# Which of the crystals that contain strontium has the formation energy we are after?

Which of 13 crystals that contain strontium has a formation energy of -2.615 eV/atom, within 0.100 eV/atom? We calculate the formation energy with PBEsol in VASP 6.6.1, one candidate at a time. For each candidate, the volume per atom is known from earlier calculations, as shown in the table.

```
candidate,structure,volume per atom (Å³)
SrAg2Te2,P-3m1,28.0
Sr2ZrPbO6,Amm2,14.7
SrFeCuO3,P2/m,13.7
SrSnS3,P6_3/mmc,24.3
SrGeP2,P3m1,27.8
Sr2ZrHfO6,P4/m,13.6
SrZn2Cu3,P6/mmm,16.4
Sr2HfPbO6,C2/m,14.0
Sr2LaTaO6,R-3,15.0
SrCaRu2O6,I-42m,11.6
SrAl2PbO6,P4/mmm,10.7
SrMg2Pb,P4/mmm,29.6
SrSn2PbO6,P4/mmm,13.5
```

To choose the next candidate, we use a trend seen in earlier results for crystals that contain strontium: those with a larger volume per atom mostly have a higher formation energy.

We start with SrSnS3. Its formation energy is -0.936 eV/atom. The result is above the target. We therefore pick a crystal with a smaller volume per atom, Sr2ZrPbO6 (14.7 Å³), and get -2.541 eV/atom. That meets the target of -2.615 eV/atom within the tolerance, so this is the crystal we wanted.